Which of these 14 crystals that contain aluminium has a mean nearest-neighbour distance of 2.5395 Å, within 0.0200 Å? The mean nearest-neighbour distance is calculated with vdW-DF-cx in VASP, one candidate at a time.

Each candidate's mean atomic mass is already available, as listed here.

\begin{tabular}{lrr}
\hline
candidate & structure & mean atomic mass (u) \\
\hline
MnAl & CsCl type & 40.96 \\
Al2NiRu & I4/mmm & 53.43 \\
LaAl2 & cubic Laves & 64.29 \\
Al2Cu & antifluorite & 39.17 \\
TaAl2Ru3 & P4/mmm & 89.69 \\
Al2PN & P-3m1 & 24.74 \\
AlWSe4 & Cmmm & 87.78 \\
AlNi & CsCl type & 42.84 \\
AlIr & CsCl type & 109.60 \\
AlGa2InTe4 & P3m1 & 98.96 \\
AlRu & CsCl type & 64.03 \\
GaAlN2 & P3m1 & 31.18 \\
AlBAs2 & R3m & 46.91 \\
TaMnAlRu & F-43m & 90.98 \\
\hline
\end{tabular}

Among crystals that contain aluminium, a higher mean atomic mass has mostly gone with a larger mean nearest-neighbour distance in earlier results. That is a useful guide for picking the next candidate.

The first crystal calculated is LaAl2. Its mean nearest-neighbour distance is 3.0241 Å. To bring the value down, a crystal with a lower mean atomic mass is needed. Al2PN, with a mean atomic mass of 24.74 u, gives 2.2071 Å. A linear estimate based on the last two results gives a mean atomic mass of about 40.83 u. Since MnAl is nearest among those left, at 40.96 u, it is calculated next and gives 2.5283 Å. That is close enough to 2.5395 Å, which makes this the crystal the search was after.